**Finding the biaxial strain in the (010) plane that gives WMoSi2Ge2 (Cm) the wanted density**

For WMoSi2Ge2 (Cm) we search for the biaxial strain in the (010) plane that gives a density of 9.450 g/cm³ within 0.020 g/cm³. Each run is a PBE calculation in VASP. Only -3, -2, -1 and 0 % are available as settings for a run.

A first calculation at −1 % yields 9.309 g/cm³. The value so far is too low. Since stretching a crystal usually lowers its density, the next setting to try is −3 %, which gives 9.585 g/cm³.

The linear estimate from the two latest results is about −2.0 %. At −2 %, the nearest available setting, the result is 9.447 g/cm³. That is within the tolerance, so the search ends here.